# Tuning the uniaxial stress of Li3Sb (Fm-3m) by strain along [110] under uniaxial stress

At which strain along [110] under uniaxial stress does the uniaxial stress of Li3Sb (Fm-3m) come to 1.032 GPa? The answer is found by calculations with PBEsol in GPAW 26.7.0. A deviation of up to 0.100 GPa is accepted. Only the settings -1.6, -0.8, +0.8 and +1.6 % are available for runs.

A first calculation is made at −1.6 %. It returns −1.041 GPa. The value so far is too low. Since more stretching needs more tensile stress, the next setting is taken from the side this points to. That setting is +0.8 %. It gives 0.493 GPa. The linear estimate through the two latest points is +1.64 %. Rounded to an available setting, this is +1.6 %. The calculation there gives 0.967 GPa. The result is close enough to the target. The search finishes after three runs.

Each run of the workflow has one row in the table below. The rows keep the order of the runs.

| strain (%) | uniaxial stress (GPa) |
|---|---|
| −1.6 | −1.041 |
| 0.8 | 0.493 |
| 1.6 | 0.967 |